Calculations with PBE in CP2K were made to find at which biaxial strain in the (001) plane the strain normal to the plane of HfC (rock salt) would come to 0.29 %, with a tolerance of 0.04 %. Calculations could be performed at -1, -0.5, +0.5 and +1 %, and at these settings alone.

The value obtained in the first run, at −0.5 %, was 0.21 %.

So far the result had been too low. It is known that a crystal that is stretched in a plane usually gets thinner across it. The search therefore moved to −1 %, and this gave 0.43 %.

The search ended without success. Between the neighbouring settings −1 % and −0.5 % the result crossed the target of 0.29 %, but both values lay outside the tolerance. The nearer of the two was −0.5 %, at 0.21 %, and a straight line between them gave about −0.68 % for the target.